### Finding the pressure at which BaPbNCl (Pmm2) has a given lattice parameter b

Exercise: at which pressure does the lattice parameter b of BaPbNCl (Pmm2) reach 5.59 Å, within 0.01 Å? We answer this with calculations using r2SCAN in the unnamed plane-wave code. A calculation is possible at 0, 1.5, 3, 4.5 and 6 GPa, but at no other setting.

We start at 0 GPa. The result is 5.68 Å. We have a value that is too high. It is known that pressure usually shortens the lattice parameters. This points to 1.5 GPa as the next setting. That run gives 5.63 Å. A linear estimate from the last two runs gives about 2.7 GPa. The nearest available setting is 3 GPa. There we get 5.58 Å. This meets the target of 5.59 Å within the tolerance. The search took three runs.